**Searching crystals of space group Immm for a given formation energy**

Target: formation energy equal to -0.5268 eV/atom within 0.1000 eV/atom, among 14 crystals of space group Immm. Method PBEsol, code VASP 6.6.1, one candidate per run. For reference, here is the mean nearest-neighbour distance of every candidate, taken from earlier calculations:

| candidate | mean nearest-neighbour distance (Å) |
|---|---|
| SnPb2S3 | 2.9022 |
| Mg3Zn2O5 | 2.1033 |
| Co2NiPd2Si10 | 2.3235 |
| V2MoSnO8 | 1.9506 |
| Al8Ru3Os | 2.5845 |
| Y3As2P | 2.8331 |
| TiPd2 | 2.6675 |
| Ta2Nb3N5 | 2.1641 |
| Mg3ZnF8 | 1.9919 |
| Al2InFe3Co6 | 2.4199 |
| HfTaB4 | 2.0116 |
| SiGeSn6O16 | 1.9413 |
| Hf2InN3 | 2.2611 |
| Ti3VO8 | 1.9244 |

For crystals of space group Immm, previous results show a trend: larger mean nearest-neighbour distance, mostly higher formation energy. The choice of candidates follows it.

Al2InFe3Co6 first: -0.2049 eV/atom.

The result is too high. Co2NiPd2Si10, whose mean nearest-neighbour distance is 2.3235 Å and so smaller, gives -0.4535 eV/atom.

That is close enough to -0.5268 eV/atom to be within the tolerance, so this crystal is the one sought.